Among 13 crystals that contain cobalt, a crystal with a mean nearest-neighbour distance within 0.009 Å of 2.477 Å is sought. Each candidate is calculated in turn with PBE, using the unnamed code.

The following table lists the mean atomic mass of each candidate, which is already available.

```
candidate       structure  mean atomic mass (u)
CoIr                 R-3m                   126
Mn4Al4Co3NiSi4      P-43m                    42
ZrVCo2Si2          Pmn2_1                    53
TiBeCo2           Heusler                    44
Mn3Ga2Co6Sb         P-3m1                    65
NaCoO2               R-3m                    28
CoPd2RuSi8           R-3m                    50
InCo2Sb              P2_1                    89
CaCdCoAs2           I-4m2                    72
Al6CoNi3Ru2          Cmmm                    50
Ti4Co4SbAs3         P-43m                    64
AlFe3Co                Cm                    51
GaCo            CsCl type                    64
```

The choice is guided by earlier results for crystals that contain cobalt, in which a higher mean atomic mass mostly coincides with a larger mean nearest-neighbour distance. The search begins with NaCoO2. Its mean nearest-neighbour distance is 2.050 Å. Being below the target, this calls for a higher mean atomic mass. InCo2Sb, at 89 u, gives 2.482 Å. This result lies within the tolerance, so this crystal is the one looked for.